### Crystals that contain indium: looking for a chosen band gap

Here the task is to find, among 8 crystals that contain indium, a crystal whose band gap is 0.954 eV, with a tolerance of 0.040 eV. Each candidate is calculated separately with HSE06@PBE, running GPAW. The crystal structures had been relaxed beforehand with a different method, rVV10. For every candidate the mean atomic mass is known in advance, as the following table shows.

```
candidate   structure  mean atomic mass (u)
InGeBi3Te7       P3m1                   142
AlGa4InN6        Cmm2                    42
InGe2SbSe5       P3m1                    86
InGe2SbTe5       P3m1                   113
In2Ge2O5        P-3m1                    51
In2ICl           Amm2                    98
InGe2SbS5        P3m1                    60
InBN2            Pmma                    38
```

Among crystals that contain indium, a higher mean atomic mass has mostly gone with a smaller band gap in earlier results, so I let that steer the search. For InGe2SbS5, the first candidate, I find 1.207 eV. The result is too high. The next candidate should have a higher mean atomic mass, so I take InGe2SbSe5, with 86 u, and obtain 0.931 eV. That is within the tolerance, so this is the crystal I was looking for.